At which biaxial strain in its plane does the film height of GaSb3Te2Se4 (single layer) come to 8.12 Å, within 0.01 Å? This was determined from PET-MAD-S 1.6 calculations in UPET 0.3.1. Only the settings -0.5, 0, +0.5 and +1 % are accessible in the present set of runs.

A first calculation at 0 % results in 8.04 Å.

A second run at +1 %, made because the first value was too low and the direction not yet known, yields 7.91 Å.

Linear estimation from the last two results places the target near −0.62 %, so we ran −0.5 %, which yields 8.12 Å.

Since this result is within the tolerance, no further runs were needed. In total, the search took three runs.